Which strain along [010] under uniaxial stress sets the volume per atom of Si2GeN4 (P2_1/m) to a given value

Calculations with PET-OMat-S in UPET 0.3.1 were used to find the strain along [010] under uniaxial stress at which the volume per atom of Si2GeN4 (P2_1/m) is 11.432 Å³, within 0.010 Å³. The setting can only take the values -1, 0, +1 and +2 %.

First run, at +1 %: 11.357 Å³.

The last value is too low, and stretching a crystal usually gives it more volume. The next setting is therefore +2 %, with a result of 11.427 Å³. That is within the tolerance of the target, so the search stops here after two runs.